I looked for a crystal among 9 crystals that contain titanium whose volume per atom is 16.253 Å³ to within 0.300 Å³, computing one at a time with PBEsol in Quantum ESPRESSO. Candidates and their known mean atomic mass:

```
candidate    structure  mean atomic mass (u)
TiV3W8           P-4m2                 139.3
Ti3Si3N8            R3                  24.3
Ti2AlC             R3m                  33.7
Ti2NbVN4          C2/m                  37.0
BaTiIr6Si4      P6/mmm                 120.9
TiAlNiRu          P4mm                  58.7
TiNb3Al2Ru6      P-3m1                  82.2
TiN          NiAs type                  30.9
HfTiH4          P4/mmm                  38.4
```

Among crystals that contain titanium, those with a higher mean atomic mass have mostly had a larger volume per atom in earlier results. That guides which candidate to try. First up: TiAlNiRu, giving 13.127 Å³. As the value fell short of the target, TiNb3Al2Ru6, whose mean atomic mass is higher at 82.2 u, was calculated next and gave 14.479 Å³. Linear estimate: the target sits at a mean atomic mass near 113.0 u. Of the remaining candidates, BaTiIr6Si4 (120.9 u) is closest, giving 16.197 Å³. That is the one, so no further candidates need to be checked.